### Strain along [010] under uniaxial stress needed to reach a target density in PtRh2Mo (Pmm2)

At which strain along [010] under uniaxial stress does the density of PtRh2Mo (Pmm2) reach 13.85 g/cm³, within 0.01 g/cm³? This is answered here by calculations with MACE-MPA-0 in MACE. For this question, results exist at 0, +0.75, +1.5 and +2.25 % only.

A first calculation at 0 % yields 13.96 g/cm³. The value so far is too high. Since stretching a crystal usually lowers its density, the next setting to try is +1.5 %, which gives 13.85 g/cm³. That result is close enough to the target of 13.85 g/cm³, and no further runs are needed.